## Determination of the share of Zr replaced by Ta that sets the lattice parameter c of Zr3HfO8 (I-42m)

The aim is to find the share of Zr replaced by Ta at which Zr3HfO8 (I-42m) has a lattice parameter c of 10.32 Å, within 0.02 Å. The lattice parameter c is calculated with PBEsol in VASP. For this search, runs are limited to 0, 33.3, 66.7 and 100 %.

A first calculation at 66.7 % gives 10.18 Å. Below target. To find the direction, the next run is made at 33.3 %, which gives 10.24 Å. Still short of the target, so the setting is pushed further to 0 %. Result: 10.33 Å. That lies within the tolerance, so no further run is needed. Total: three runs. By interpolation, the value would equal 10.32 Å exactly at about 3.7 %.